The task is to find, among 10 crystals of space group P3m1, a crystal with a refractive index of 1.443, within 0.040. Each candidate is calculated in turn with PBEsol in Quantum ESPRESSO 7.5.

Earlier calculations give the band gap of each candidate, listed below.

| candidate | band gap (eV) |
|---|---|
| YGa2N3 | 1.31 |
| SiSnC2 | 0.93 |
| Zn2BeSeS2 | 1.94 |
| YAl3N4 | 2.30 |
| Mg3Se2S | 2.56 |
| ScCuS2 | 0.76 |
| CsKGeF6 | 6.03 |
| ScGaInN3 | 1.56 |
| CaZnSe2 | 1.28 |
| B2AsP | 0.89 |

Earlier results for crystals of space group P3m1 show that those with a larger band gap mostly have a lower refractive index. We use this to guide the choice. For YGa2N3, the first candidate, we obtain 2.689. That is too high, so the next candidate should have a larger band gap: CsKGeF6, with 6.03 eV. It gives 1.443. This crystal is the one we were looking for, and the search stops here.